Among 12 films that contain aluminium, a crystal with an ionisation energy of 7.382 eV, within 0.100 eV, was sought. Candidates were calculated one after another using r2SCAN+D3(BJ) in the unnamed plane-wave code.

The following values of band gap, one per candidate, came from earlier calculations.

| candidate | crystal structure | film | band gap (eV) |
|---|---|---|---|
| Al2InAsN2(11-20) | P3m1 | 3.5 Å | 2.138 |
| ZnAlInO4(11-20) | R3m | 4.9 Å | 1.775 |
| NbAlO4(010) | Pbcn | 5.6 Å | 4.349 |
| Y2ScAlO6(11-20) | P-6m2 | 7.1 Å | 3.709 |
| AlGa2N3(110) | – | 10 Å, Al at the surface | 2.228 |
| AlInBiAs(11-20) | R3m | 20.1 Å | 0.453 |
| AlN(11-20) | P6_3/mmc | 6.6 Å | 2.617 |
| GaAlP2(110) | I-42d | 9.6 Å | 1.300 |
| ScAlO3(11-20) | R3c | 10.2 Å | 4.482 |
| Al3GaO6(11-20) | R-3 | 9.8 Å | 4.281 |
| Al2O3(10-11) | R-3c | 9.9 Å | 4.521 |
| AlCuO2(10-10) | P6_3/mmc | 12.3 Å | 1.751 |

The choice was guided by earlier results for films that contain aluminium: in most of them, a larger band gap came with a higher ionisation energy.

1. The first candidate was GaAlP2(110), with an ionisation energy of 5.760 eV.
2. The value was too low. The search moved to a larger band gap with Y2ScAlO6(11-20) (3.709 eV), which gave 5.307 eV.
3. Y2ScAlO6(11-20) went against the expected trend, moving the result away from the target. Since band gap did not account for this alone, the search continued. To bring the value up toward the target, ScAlO3(11-20) was taken next for its larger band gap of 4.482 eV. The result was 6.931 eV.
4. The result was below the target, so the next candidate had a larger band gap. This was Al2O3(10-11) (4.521 eV), which gave 7.388 eV.

With a result within the tolerance around the target of 7.382 eV, this crystal was taken as the match after four runs.